In this example we wanted to know at which pressure the phonon-limited resistivity at 300 K of Pt (fcc) reached 10.1 μΩ cm, within 0.1 μΩ cm. We answered this with r2SCAN calculations in the unnamed code. We restricted ourselves to 0, 1.5, 3 and 6 GPa, because no calculations could be carried out at any other setting.

We started at 0 GPa and got 10.4 μΩ cm. We had started at one end of the range, and the result there was already too high. Because no setting lay further out on that side, the search could only continue in the other direction. The next run used 3 GPa and returned 9.7 μΩ cm. From the last two points, a straight line gave about 1.3 GPa for the target. The nearest available setting was 1.5 GPa. It gave 10.1 μΩ cm. Since this was close enough to the target of 10.1 μΩ cm, no further runs were needed.

The following table summarizes each run described above, from the first to the last.

| pressure (GPa) | resistivity from phonons at 300 K (μΩ cm) |
|---|---|
| 0 | 10.4 |
| 3 | 9.7 |
| 1.5 | 10.1 |